I looked for the share of O replaced by F at which the lattice parameter a of SnO2 (Pbcn) hits 4.78 Å (tolerance 0.01 Å), using PBEsol in the unnamed plane-wave code. Runs are only available at 0, 3.12, 6.25 and 12.5 %.

At 0 % the result is 4.74 Å.

The value from the first run, at the edge of the available settings, is too low. That leaves one direction only, and 6.25 % gives 4.78 Å. Close enough to 4.78 Å, so that ends the search after two runs.